Searching among crystals of three elements for a given mean nearest-neighbour distance

Which of 9 crystals of three elements has a mean nearest-neighbour distance of 2.65 Å, within 0.04 Å? The mean nearest-neighbour distance is calculated with PBEsol in GPAW, one candidate at a time. The table gives the known mean atomic mass for every candidate.

| candidate | structure | mean atomic mass (u) |
|---|---|---|
| AlNiF5 | Immm | 25.8 |
| Zn3Te2Se | P-3m1 | 88.4 |
| Rb2PbCl6 | Fm-3m | 65.6 |
| NiCuRu2 | P3m1 | 81.1 |
| B3AsN2 | P3m1 | 22.6 |
| Mn2Fe3Co3 | Pmma | 56.8 |
| Ir4SiGe | P-6m2 | 144.9 |
| CaFeO2 | P4/mmm | 32.0 |
| Ca3SiSe | P3m1 | 45.5 |

Previous results for crystals of three elements relate the two properties. Those with a higher mean atomic mass mostly have a larger mean nearest-neighbour distance, and this directs the choice.

1. The first candidate is AlNiF5. Its mean nearest-neighbour distance comes out as 1.82 Å.
2. This is too low, so a crystal with a higher mean atomic mass is next: Zn3Te2Se, with 88.4 u. It gives 2.73 Å.
3. The last two results, taken on a straight line, point to a mean atomic mass near 82.9 u. The next candidate is therefore NiCuRu2, at 81.1 u, which gives 2.52 Å.

No crystal was found. The mean atomic mass sought lies between 81.1 u and 88.4 u, according to the results obtained and the rule that directed the search. There is no untried candidate within these bounds. Of the crystals computed in three runs, Zn3Te2Se came closest, with 2.73 Å.